The biaxial strain in the (0001) plane is adjusted until the volume per atom of WMo2N3 (P-3m1) lies within 0.02 Å³ of 9.79 Å³. Each run uses PET-MAD-S 1.6 as implemented in UPET 0.3.1. Runs could be carried out at -1.6, -0.8, 0, +0.8 and +1.6 % and at no other setting.

The first run, at +1.6 %, gives 10.19 Å³. The last result was too high. The correction follows from the fact that stretching a crystal usually gives it more volume. The next run was made at +0.8 %. This gave 10.09 Å³.

Drawing a straight line through the last two points places the target near -1.60 %. At -1.6 %, the nearest setting, the result is 9.78 Å³. The target was 9.79 Å³, and this result lies within the tolerance. The search therefore ends.